This part looks for the share of Te replaced by S that gives Zn2TeSe (P2) a density of 5.5 g/cm³, within 0.1 g/cm³. All runs use r2SCAN in the unnamed code. We can only run the calculation at 0, 33.3, 66.7 and 100 %.

Our first run is at 0 % and gives 6.0 g/cm³.

A first run at the outermost setting gave a value that was too high. The only way to go from there is toward the other end, so we tried 66.7 % next and got 5.5 g/cm³. That is inside the tolerance for a target of 5.5 g/cm³, so we stop after two runs.